### Control of the volume per atom of YAl4N5 (R-3m) by the biaxial strain in the (10-10) plane

The task is to find the biaxial strain in the (10-10) plane at which YAl4N5 (R-3m) has a volume per atom of 9.95 Å³, within 0.02 Å³, using PBE in VASP 6.6.1. Calculations are available only at the following settings: -1, 0, +1 and +2 %.

Starting at 0 %, the value comes out as 9.66 Å³.

The result is too low, and because stretching a crystal usually gives it more volume, the next setting is +2 %. It yields 9.94 Å³.

The value falls inside the tolerance around the target, 9.95 Å³, and the search ends.